### Pressure and the density of NiSi2 (fluorite): locating a target value

We want the density of NiSi2 (fluorite) to be 4.720 g/cm³, within 0.030 g/cm³. The question is which pressure gives this. Calculations with PBE in GPAW 26.7.0 answer it. Calculations are available only at 0, 5, 10, 15 and 20 GPa.

Start with 5 GPa. The calculation returns 4.862 g/cm³. The value so far is too high. We know that pressure raises the density. So the next setting is 0 GPa, on the side this points to. It gives 4.711 g/cm³.

That is within the tolerance, and no further run is needed. Between the runs, interpolation puts the exact value of 4.720 g/cm³ at about 0.30 GPa.